# Searching crystals of space group F-43m for a wanted density

The question is which of 15 crystals of space group F-43m has a density of 7.18 g/cm³, within 0.30 g/cm³. The density is calculated with r2SCAN in GPAW, one candidate at a time.

The mean atomic mass of each candidate is already known and is listed below.

| candidate | mean atomic mass (u) |
|---|---|
| TiMnAlPt | 81.22 |
| BaSrMgTeO6 | 47.28 |
| Ag2AuSn | 132.85 |
| BaLaPbPO6 | 61.04 |
| KAl2Ga | 40.70 |
| BaCaCoWO6 | 51.62 |
| Zn2AuGe | 100.09 |
| CsKInAgCl6 | 60.74 |
| Li2InNi | 46.85 |
| Li2InAg | 59.14 |
| Li2InPt | 80.95 |
| Li2AlPt | 58.99 |
| LiMg2Ge | 32.05 |
| BaSrZrHfO6 | 59.07 |
| BeWO4 | 42.81 |

The choice of candidates rests on earlier results for crystals of space group F-43m: those with a higher mean atomic mass mostly have a higher density. The search begins with Ag2AuSn, whose density is 11.52 g/cm³. The result is above the target, so I took TiMnAlPt, with a lower mean atomic mass of 81.22 u. It gives 9.84 g/cm³. The value is too high, so a lower mean atomic mass is needed. BaCaCoWO6, at 51.62 u, gives 6.82 g/cm³. The linear estimate from the last two results is a mean atomic mass of about 55.15 u. The closest remaining candidate is Li2AlPt, at 58.99 u, giving 7.14 g/cm³. The target is met by Li2AlPt, with 7.14 g/cm³, after four runs in total.